The aim is to find the biaxial strain in the (001) plane at which Hf4TiN5 (I4/mmm) has a mean nearest-neighbour distance of 2.190 Å to within 0.001 Å, using CHGNet 0.3.0 in the chgnet package. Only -0.5, 0, +0.5 and +1 % can be used as settings for the runs.

We started at 0 %, which gives 2.196 Å. Too high, but a single run gives no direction, so we added a run at +1 %. It gives 2.190 Å. This is close enough to 2.190 Å, and the search ends after two runs.